Finding the share of K replaced by Na that gives K2TeO3 (P-3) a chosen volume per atom

For K2TeO3 (P-3), the task is to find the share of K replaced by Na at which the volume per atom equals 19.8 Å³ to within 0.2 Å³. The runs below are PBEsol calculations done in GPAW. Calculations are available at 0, 25, 50, 75 and 100 % and at no other settings.

The first run, at 75 %, gives 16.1 Å³. That is too low. To find out which way to move, a second run at 25 % is needed. It gives 18.0 Å³. Since the last step fell short of the target, we go on to 0 %. The result is 19.8 Å³. With this result close enough to 19.8 Å³, the search ends after three runs.